The aim of this part was to find the biaxial strain in the (100) plane at which the volume per atom of Ce2BiO2 (I4/mmm) reached 20.4 Å³, within 0.1 Å³. To answer this, calculations were run with PET-OMat-S in UPET. Because runs were possible at -3, -1.5, 0, +1.5 and +3 % only, the search was restricted to this set of settings.

The first setting tried was 0 %, and the result was 21.3 Å³. At this point the value was too high. From physics, stretching a crystal usually gives it more volume. Following this, -3 % was run next and gave 20.4 Å³. Since this lay within the tolerance, no further runs were needed, and two runs had been made in total.